The aim here is to find the biaxial strain in the (001) plane for which FeCo6Pt7 (C2/m) has a density of 15.96 g/cm³, to within 0.03 g/cm³. Calculations were carried out with VASP 6.6.1 at the PBEsol level. Runs are available at 0, +1, +2 and +3 % and at no other settings.

Starting at 0 %, we obtain 16.21 g/cm³. The value obtained so far is too high. Since stretching a crystal usually lowers its density, the next run was made at +1 %, which gives 16.03 g/cm³.

The previous step fell short of the target while moving the right way. The next setting, +2 %, gives 15.86 g/cm³. Settings +1 % and +2 % are adjacent among those available, and the target of 15.96 g/cm³ lies between their results, yet neither result falls within the tolerance. The closer of the two is +1 %, with 16.03 g/cm³. A linear interpolation between the two results reaches the target at about +1.4 %.

A full record of the runs, in the order in which they were made, is given below.

```
strain (%),density (g/cm³)
0,16.21
1,16.03
2,15.86
```